# Identifying, among crystals that contain selenium, a crystal with a given maximum zone-centre phonon frequency without LO shift

The question is which of 8 crystals that contain selenium has a maximum zone-centre phonon frequency without LO shift of 330 cm⁻¹, within 5 cm⁻¹. The maximum zone-centre phonon frequency without LO shift is calculated with PBEsol in Quantum ESPRESSO, one candidate at a time.

Earlier calculations give the mean nearest-neighbour distance for each candidate, as shown below.

```
candidate          mean nearest-neighbour distance (Å)
In2CdSe4 (P-42m)                                 2.610
Hg4TeSeS2 (Cm)                                   2.598
ZnCd4Te3Se2 (R3m)                                2.648
GeSnSeS (R3m)                                    2.732
FeSe2 (Pnnm)                                     2.327
AlPSe4 (I-4)                                     2.258
ZrSiSe (P4/nmm)                                  2.674
Mg4Te2SeS (P-42m)                                2.573
```

Among crystals that contain selenium, a larger mean nearest-neighbour distance has in earlier results mostly gone with a lower maximum zone-centre phonon frequency without LO shift, which served as a guide in choosing the next candidate.

1. The first candidate is AlPSe4, whose maximum zone-centre phonon frequency without LO shift comes out as 423 cm⁻¹.
2. As the value is above the target, Mg4Te2SeS is chosen next for its larger mean nearest-neighbour distance of 2.573 Å, and it gives 307 cm⁻¹.
3. Since the value falls short of the target, the next candidate is FeSe2, whose mean nearest-neighbour distance is smaller at 2.327 Å. Its result is 327 cm⁻¹.

This crystal is therefore the one that was sought, and the search ended there.